**Crystals of four elements: identification of a crystal with a specified longitudinal speed of sound**

Task: among 15 crystals of four elements, find one with a longitudinal speed of sound of 4.531 km/s ± 0.100 km/s. Candidates are calculated one by one with rVV10 in the unnamed code.

The candidates are listed with their known mean atomic masses:

| candidate | structure | mean atomic mass (u) |
|---|---|---|
| BaAlSiH | P3m1 | 48.4 |
| La2MnCdO6 | R-3 | 54.1 |
| Ba2TiRuO6 | P4/mmm | 52.0 |
| ZnGa2SiAs4 | I-42m | 66.6 |
| BiSbAs2O8 | Pm | 50.7 |
| SrCdPF | P4/nmm | 62.5 |
| PbAs2Te2S2 | R-3m | 96.6 |
| CaAlSiH | P3m1 | 24.0 |
| ZnAl2SiAs4 | I-42m | 55.9 |
| ZnCdC2N4 | R-3m | 32.2 |
| As4Te4SeS | P2/m | 92.1 |
| ZnCdC2N4 | P-3m1 | 32.2 |
| Sb4Te4SeS | P2/m | 110.8 |
| SrAlSiH | P3m1 | 35.9 |
| Hg3Sb2S2Cl8 | C2/m | 79.5 |

In earlier results for crystals of four elements, the longitudinal speed of sound is mostly lower where the mean atomic mass is higher. This was taken as a guide for the search among crystals of four elements.

CaAlSiH is calculated first: 6.803 km/s.

To bring the value down, Hg3Sb2S2Cl8 is calculated (mean atomic mass 79.5 u, higher): 2.905 km/s.

From a straight line through the latest two points, a mean atomic mass of about 56.3 u is expected. ZnAl2SiAs4 (55.9 u) is calculated next: 5.438 km/s.

By the linear estimate, the mean atomic mass should be about 64.4 u. Nearest among the remaining crystals: SrCdPF, 62.5 u, giving 4.266 km/s.

Search closed without a match. From the results so far and the rule used to guide the search, the wanted crystal is expected to have a mean atomic mass between 55.9 u and 62.5 u, but none of the untried candidates falls in that range. The closest result was obtained for SrCdPF, at 4.266 km/s. Runs made: four runs.